This search looks among 16 crystals of space group R-3m that contain platinum for a maximum zone-centre phonon frequency without LO shift of 391.72 cm⁻¹ within 10.00 cm⁻¹. Each candidate is calculated in turn with PET-OMat-S in UPET. Earlier calculations already provide mean nearest-neighbour distance for all candidates, summarised in this table.

```
candidate   mean nearest-neighbour distance (Å)
TiPtN2                                     2.15
Li2NiAg4Pt                                 2.66
Al4CdPt                                    2.56
Cu4Pt                                      2.56
Fe5Co3Pt2                                  2.45
K4MnPtF12                                  2.14
YPt3B                                      2.33
FePtSi4                                    2.33
PtGeO2                                     2.06
Cs4CrPtF12                                 2.22
GdMg2Pt9                                   2.76
CoPd6Pt                                    2.65
CoNiPt2                                    2.64
Ga2FePt4Re                                 2.61
Ni2PtSi4                                   2.37
Li2Zn4NiPt                                 2.54
```

Guiding the choice is a rule from earlier results for crystals of space group R-3m that contain platinum: as mean nearest-neighbour distance rises, maximum zone-centre phonon frequency without LO shift mostly falls.

Starting with GdMg2Pt9, the calculation gives 247.17 cm⁻¹.

Since the result is too low, Li2Zn4NiPt is chosen next for its smaller mean nearest-neighbour distance of 2.54 Å, and it gives 386.08 cm⁻¹.

With this result the crystal that was looked for has been found.